### Searching crystals of space group P2/m that contain sulfur for a wanted density

Suppose we need a density of 5.08 g/cm³, within 0.10 g/cm³, and have 12 crystals of space group P2/m that contain sulfur to choose from. Using PET-OMat-S+D3(BJ) in UPET 0.3.1, we calculate the density of one candidate after another. Each candidate's mean atomic mass is already available:

| candidate | mean atomic mass (u) |
|---|---|
| ZrHf3S8 | 74 |
| ZrSnSe2S2 | 72 |
| PtSnS4 | 74 |
| W2Se3S | 106 |
| ZrSn3S8 | 59 |
| HfPtS4 | 84 |
| ZrSnS4 | 56 |
| ZrHf2TiS8 | 63 |
| Ca2Mg4Se3S3 | 43 |
| HfSnSe2S2 | 87 |
| FeSeS | 56 |
| Sn2TeSe2S | 93 |

Earlier results show a rule for crystals of space group P2/m that contain sulfur: if the mean atomic mass is higher, the density is mostly higher too. The choice follows this rule.

Candidate one is PtSnS4, and its density is 6.17 g/cm³. To come down, we choose ZrHf2TiS8, whose mean atomic mass is lower, at 63 u. Its result is 5.00 g/cm³. That matches 5.08 g/cm³ closely enough, and we have found our crystal.